Target: a formation energy of −1.2793 eV/atom (tolerance 0.1000 eV/atom) among 12 crystals that contain titanium. I run r2SCAN in the unnamed plane-wave code on one candidate after another.

The candidates with their known mean atomic mass:

\begin{tabular}{lrr}
\hline
candidate & structure & mean atomic mass (u) \\
\hline
TiSi3O8 & P3m1 & 21.7 \\
Ti2NbC2N & I4mm & 37.8 \\
Ti2AlPt & P4/mmm & 79.4 \\
Ti4C3N & Pm-3m & 30.2 \\
TiNb3N4 & Pmm2 & 47.8 \\
TiGaO3 & cubic perovskite & 33.1 \\
TiTa3 & Cmmm & 147.7 \\
Zr2HfTiO8 & I-4 & 44.7 \\
Li2TiWO6 & P4/m & 34.2 \\
TiMoN2 & C2/m & 43.0 \\
MgTi4InC2 & P-6m2 & 44.3 \\
Zr2TiGeO8 & I-4 & 35.9 \\
\hline
\end{tabular}

Among crystals that contain titanium, a higher mean atomic mass has mostly gone with a higher formation energy in earlier results, so I let the mean atomic mass guide my choice.

The first crystal I calculate is TiMoN2, with a formation energy of −1.1169 eV/atom.

Too high. I switch to a lower mean atomic mass, choosing Ti2NbC2N at 37.8 u: −1.2295 eV/atom.

It matches −1.2793 eV/atom within the tolerance, so this is the crystal I wanted.